Matching a required longitudinal speed of sound across crystals that contain oxygen

Which of the 12 crystals that contain oxygen has a longitudinal speed of sound of 4.37 km/s, within 0.10 km/s? To answer this, candidates were calculated one after another with MACE-MPA-0 in MACE 0.3.16. Values of volume per atom for each candidate, taken from earlier calculations, are listed below.

\begin{tabular}{lr}
\hline
candidate & volume per atom (Å³) \\
\hline
Sr2GePbO6 (P4/mmm) & 13.770 \\
SmCuBiO4 (I4mm) & 13.983 \\
ThHf2O6 (C2/m) & 14.922 \\
Sc2InCuO4 (P-6m2) & 13.820 \\
Na2HgSiO4 (C222\_1) & 15.103 \\
LiTi2BiO6 (P4/mmm) & 11.784 \\
BaCdSn2O6 (R3) & 15.017 \\
MgZn2O3 (P6\_3mc) & 12.327 \\
SrSn2PbO6 (Fm-3m) & 13.904 \\
SrAsNO2 (P4/mmm) & 11.900 \\
MgHfO3 (Cmce) & 12.426 \\
HfGeO4 (Pc) & 10.710 \\
\hline
\end{tabular}

The selection relied on a trend seen in earlier results for crystals that contain oxygen, in which a larger volume per atom usually accompanies a lower longitudinal speed of sound.

The initial candidate was MgHfO3, whose longitudinal speed of sound came out at 5.66 km/s.

With the result above the target, the search moved to ThHf2O6, whose volume per atom is larger at 14.922 Å³, and obtained 5.03 km/s.

Since the value was too high, Na2HgSiO4 was calculated next, its volume per atom of 15.103 Å³ being larger. The result was 4.38 km/s.

As the value lies within the tolerance, this is the crystal sought, found after three runs.